A crystal with a transverse speed of sound of 2.010 km/s, to within 0.080 km/s, is to be found among 8 crystals that contain silicon. Each candidate is calculated in turn with PBEsol in GPAW.

The mean atomic mass of each candidate is already known and is listed below.

```
candidate,structure,mean atomic mass (u)
ScTaSi2O8,I-4m2,34.17
SnSiO3,cubic perovskite,38.96
VWSi2Ge2,P4/mmm,72.70
MgSiO3,R3c,20.08
LuIn2Si,P4/mmm,108.17
Si2GeO6,Cm,24.98
SiGe2,C2/m,57.78
TiPdSi,half-Heusler,60.79
```

The choice was guided by earlier results for crystals that contain silicon, in which the transverse speed of sound is mostly lower where the mean atomic mass is higher.

The calculation for the first candidate, SnSiO3, yields 4.477 km/s. With the result too high, LuIn2Si is taken next, as its mean atomic mass of 108.17 u is higher. It gives 1.962 km/s. The target of 2.010 km/s is matched within the tolerance by this crystal, and the search was closed after two runs.